Among 15 crystals of space group P-6m2 that contain oxygen, a crystal with a shear modulus of 26 GPa, within 2 GPa, is sought. Each candidate is calculated in turn with SevenNet-0 using SevenNet. Values of formation energy for all candidates are available from previous calculations:

```
candidate  formation energy (eV/atom)
LuYSc2O6                      -3.5920
RbCaCO3F                      -2.4537
Na2LiSbO4                     -1.3604
Sc2GaInO6                     -2.5782
Ca2ZnO3                       -2.3482
ScAlBi2O6                     -2.1613
RbHgCO3F                      -1.4848
Sc2AlGaO6                     -3.0182
MgIn2SnO6                     -1.7049
Y2ScAlO6                      -3.4154
ZnCd2O3                       -1.0840
Lu2GaInO6                     -2.7091
Ti4TeO3                       -1.7474
Tl2AgAuO4                     -0.5046
GaInBi2O6                     -1.4430
```

The choice of candidates follows a trend seen in earlier results for crystals of space group P-6m2 that contain oxygen, where a higher formation energy mostly goes with a lower shear modulus. The search starts with GaInBi2O6, which gives 38 GPa. Too high. Moving to a higher formation energy, the next candidate is ZnCd2O3 (-1.0840 eV/atom), with a result of 25 GPa. This crystal therefore meets the criterion, and the search stops after two runs.